The question is at which strain along [001] under uniaxial stress the density of Ba2ZrPbO6 (P4/mmm) equals 7.30 g/cm³, to within 0.01 g/cm³. It is answered by PBEsol calculations carried out in VASP 6.6.1. Runs are available only at the following settings: -3, -1.5, 0, +1.5 and +3 %.

The initial calculation at 0 % yields 7.36 g/cm³. Because stretching a crystal usually lowers its density, and the value obtained so far is too high, the search moves to +1.5 %. This run gives 7.30 g/cm³. This meets the target within the tolerance, which concludes the search.